# Locating a desired Young's modulus among crystals that contain aluminium

Which of 8 crystals that contain aluminium has a Young's modulus of 250 GPa, within 6 GPa? Candidates were calculated one after another with PBEsol in the unnamed plane-wave code.

For each candidate, the table below lists the volume per atom from earlier calculations.

| candidate | volume per atom (Å³) |
|---|---|
| Al3Ga2InAs5P (Cm) | 23.149 |
| Al3Ga5As4P4 (Cm) | 21.453 |
| AlCu2 (I4/mmm) | 12.230 |
| NbAl10W (P312) | 15.562 |
| Ba2AlOsO6 (Fm-3m) | 12.166 |
| Al5Co (I4/mcm) | 15.240 |
| NbAlWC (P-6m2) | 13.662 |
| AlGa3SbAsP2 (Pmm2) | 22.718 |

Guided by earlier results for crystals that contain aluminium, candidates were chosen on the basis that a larger volume per atom mostly goes with a lower Young's modulus among them.

With AlGa3SbAsP2 as the first candidate, the Young's modulus is 106 GPa. With the value below the target, we turned to Al5Co, whose volume per atom is smaller at 15.240 Å³, giving 134 GPa. Next, Ba2AlOsO6 was chosen for its smaller volume per atom of 12.166 Å³, since the previous value was too low. It yields 248 GPa. With this result within the tolerance, the crystal meets the target of 250 GPa, and no further candidates were examined.